**Finding a crystal with a given effective hole mass among crystals that contain selenium**

A crystal with an effective hole mass of 0.433 mₑ, within 0.030 mₑ, was sought among 14 crystals that contain selenium. The effective hole mass was calculated for one candidate after another with SCAN in VASP. The crystal structures had been relaxed with PBE+D3(BJ) before these calculations were made.

For each candidate the minimum direct gap was known beforehand from earlier calculations, as shown in the following table.

| candidate | structure | minimum direct gap (eV) |
|---|---|---|
| ScSbTe2Se | P2_1/m | 0.890 |
| Sc2TeSe2 | R3m | 1.264 |
| MoSeS | Imm2 | 1.457 |
| In4Te2SeS | Pm | 0.524 |
| MgAl2Se2S2 | R-3m | 2.962 |
| In2SeS | P6_3mc | 0.860 |
| Ga4Te2SeS | Pm | 0.830 |
| Pt2SnSe3S3 | Cm | 1.066 |
| Al4Te2SeS | P3m1 | 1.716 |
| Ga4Te2SeS | P3m1 | 0.448 |
| Mo4Se3S5 | P3m1 | 1.349 |
| Al2SeS | R3m | 2.808 |
| Mo2Se3S | P-6m2 | 0.981 |
| WMoSe2S2 | P-6m2 | 1.181 |

Among crystals that contain selenium, earlier results indicate that the effective hole mass is mostly larger where the minimum direct gap is larger. This served as a guide in the search. A value of 0.911 mₑ was obtained for Mo4Se3S5, the first candidate. Too high a result was obtained, and the next candidate, In4Te2SeS, was picked for its smaller minimum direct gap of 0.524 eV. Its result is 0.159 mₑ. The last two results, joined by a straight line, reach the target at a minimum direct gap of about 0.825 eV. The candidate nearest to this, Ga4Te2SeS (Pm) (0.830 eV), gave 0.254 mₑ. To bring the result up, Sc2TeSe2 was taken next, as its minimum direct gap of 1.264 eV is larger. It gave 0.439 mₑ. This crystal is therefore the one that was looked for, and the search was ended there.